Picking out one of the crystals that contain strontium with a given density of states near the Fermi level

The task is to find, among 11 crystals that contain strontium, a crystal with a density of states near the Fermi level of 0.27 states/eV per atom, to within 0.02 states/eV per atom, calculating one candidate at a time with PW91 in FLEUR. The geometries used here come from an earlier relaxation with PBEsol.

We already know the mean atomic mass of all the candidates:

| candidate | mean atomic mass (u) |
|---|---|
| SrMnPbBi (I4/mmm) | 140 |
| SrCuO2 (Cmcm) | 46 |
| SrPd2Ge2 (I4/mmm) | 89 |
| SrNi2Ge2 (I4/mmm) | 70 |
| SrSi2 (I4_1/amd) | 48 |
| SrGa2H2 (P-3m1) | 46 |
| SrRuO3 (cubic perovskite) | 47 |
| Sr2ScReO6 (Fm-3m) | 50 |
| Sr2ZrRuO6 (P4/mmm) | 46 |
| SrZn5 (P6/mmm) | 69 |
| SrFe2P2 (I4/mmm) | 52 |

For crystals that contain strontium, earlier results show that the mean atomic mass and the density of states near the Fermi level mostly rise together, with a higher mean atomic mass going along with a higher density of states near the Fermi level, and that guides the search. The first candidate is SrZn5, with a density of states near the Fermi level of 0.38 states/eV per atom. The value lies above the target. A crystal with a lower mean atomic mass should help, so SrFe2P2 (52 u) is next, giving 0.47 states/eV per atom. That went the wrong way: SrFe2P2 takes us further from the target, which shows the mean atomic mass alone doesn't decide it. We keep going. We're above the target, so we pick SrCuO2, whose mean atomic mass of 46 u is lower. That gives 0.17 states/eV per atom. A straight line through the last two results puts the target at a mean atomic mass of about 48 u. Among the candidates left, SrSi2 comes nearest with 48 u, and it gives 0.28 states/eV per atom. So this is the crystal we were looking for.